My target is a volume per atom of 12.31 Å³ for Co4NiSi10 (Immm), with a tolerance of 0.02 Å³. I vary the pressure and calculate each setting with PBEsol in VASP 6.6.1. For this question I am limited to the settings 0, 2, 4 and 8 GPa, and I cannot place runs between them.

My first calculation was at 0 GPa. The result is 12.55 Å³.

The value so far was too high. Since pressure lowers the volume per atom, I moved to 2 GPa, on the side this points to, and obtained 12.42 Å³.

The linear estimate from the last two runs is about 3.7 GPa. At 4 GPa, the nearest setting I can use, the result is 12.30 Å³.

With that, the target of 12.31 Å³ is met within the tolerance, after three runs in total.